The density of Pr2CuO4 (I4/mmm) is to be brought to 6.718 g/cm³, with a tolerance of 0.009 g/cm³, by varying the biaxial strain in the (001) plane. All values are obtained from MACE-MPA-0 calculations in MACE 0.3.16. Calculations can be carried out at the following settings only: -1, -0.5, 0, +0.5 and +1 %.

The search is begun at 0 %, where 6.814 g/cm³ is found.

It is known that stretching a crystal usually lowers its density. With the current value too high, the setting is therefore moved to +1 %, and 6.723 g/cm³ is obtained. This meets the target: at +1 %, the value is 6.723 g/cm³.